# Finding the pressure that gives Ba2HfTiO6 (P4/mmm) the wanted volume per atom

Using PET-OMAD-S in UPET 0.3.1, I search for the pressure at which the volume per atom of Ba2HfTiO6 (P4/mmm) equals 13.4 Å³, within 0.1 Å³. The settings at which I am able to carry out runs are 0, 3, 6 and 12 GPa.

I begin at 6 GPa, which gives 13.0 Å³. My result is too low at this point. Since pressure lowers the volume per atom, the next setting should be 3 GPa. It gives 13.2 Å³.

A linear estimate based on the last two runs gives about 0.0 GPa. Since 0 GPa is the nearest setting available, I run it and find 13.4 Å³. That meets the tolerance, and the search is complete.